### Which of the crystals that contain arsenic comes closest to a target estimated Vickers hardness?

Calculations with PET-MAD-S 1.6 in UPET 0.3.1, one candidate at a time, are used to find which of 11 crystals that contain arsenic has an estimated Vickers hardness of 4.83 GPa, within 0.10 GPa.

Earlier calculations give the bulk modulus of each candidate, listed in the table below.

```json
[
  {"candidate": "GaIn5SbAs5", "structure": "P3m1", "bulk modulus (GPa)": 54.15},
  {"candidate": "Al6InAs6P", "structure": "Imm2", "bulk modulus (GPa)": 67.52},
  {"candidate": "GaIn3Sb3As", "structure": "Pmm2", "bulk modulus (GPa)": 46.71},
  {"candidate": "Al2SbAs", "structure": "P3m1", "bulk modulus (GPa)": 58.39},
  {"candidate": "Ga5As4P", "structure": "R3m", "bulk modulus (GPa)": 65.57},
  {"candidate": "AlGa5As4P2", "structure": "Pmm2", "bulk modulus (GPa)": 68.30},
  {"candidate": "Al2Ga2SbAs3", "structure": "P3m1", "bulk modulus (GPa)": 62.78},
  {"candidate": "GaIn4As5", "structure": "I-4", "bulk modulus (GPa)": 56.40},
  {"candidate": "Al2In3Sb3As2", "structure": "Imm2", "bulk modulus (GPa)": 51.90},
  {"candidate": "Al7As6P", "structure": "R3", "bulk modulus (GPa)": 69.56},
  {"candidate": "Ga4InAsP4", "structure": "R3m", "bulk modulus (GPa)": 71.59}
]
```

For crystals that contain arsenic, earlier results suggest that the estimated Vickers hardness tends to be higher when the bulk modulus is higher. We let this guide the search. Starting with Al7As6P, we find an estimated Vickers hardness of 6.16 GPa. The result is above the target. The next candidate should have a lower bulk modulus, so we take Al2SbAs (58.39 GPa) and obtain 4.85 GPa. This is the crystal we were looking for, so the search ends after two runs.